Using SevenNet 0.13.0 with SevenNet-l3i5, we search for the strain along [100] under uniaxial stress at which the volume per atom of CeHf3Si4 (Pm) equals 18.390 Å³, allowing 0.008 Å³. Runs can be performed at -1, -0.5, 0, +0.5 and +1 %, but not at any intermediate setting.

A first run at 0 % gives 18.453 Å³. The result so far is too high. Since stretching a crystal usually gives it more volume, we move to −1 %, which gives 18.373 Å³.

We narrow the range between −1 % and 0 % with a run at −0.5 %, which gives 18.413 Å³. The search ends without a match. Results for −1 % and −0.5 %, two adjacent settings, enclose 18.390 Å³ but both miss the tolerance. We report −1 %, at 18.373 Å³, as the closest, and estimate from a straight line that the target would be reached at about −0.79 %.

For reference, all of these runs are collected below in the order they were carried out.

<table>
<tr><th>strain (%)</th><th>volume per atom (Å³)</th></tr>
<tr><td>0</td><td>18.453</td></tr>
<tr><td>−1</td><td>18.373</td></tr>
<tr><td>−0.5</td><td>18.413</td></tr>
</table>